## Minimum direct gap across crystals of two elements: finding a match to the target

Out of 11 crystals of two elements, which one has a minimum direct gap of 5.0 eV within 0.2 eV? Candidates are calculated one at a time with HSE06 in VASP to answer this. Before these calculations, all structures had been relaxed with PBE. The table below gives the mean atomic mass of each candidate, which is already available.

| candidate | structure | mean atomic mass (u) |
|---|---|---|
| TiC | zinc blende | 30 |
| Al2S3 | R-3c | 30 |
| TiO2 | P3_221 | 27 |
| Rb2Te | antifluorite | 100 |
| Si3P4 | P6_3 | 30 |
| Sc2Se3 | Pnma | 65 |
| SiGe7 | Amm2 | 67 |
| SiGe | Imm2 | 50 |
| SiC | wurtzite | 20 |
| Nb2O5 | Cmmm | 38 |
| PbSe | wurtzite | 143 |

Among crystals of two elements, earlier results indicate that a higher mean atomic mass usually goes with a smaller minimum direct gap. That trend is used to guide the search. The search begins with Al2S3, for which the minimum direct gap is 3.7 eV. The value falls short, so the next choice is SiC, whose mean atomic mass of 20 u is lower. Its result is 5.0 eV. This crystal fits the requirement, so no further candidates need to be checked.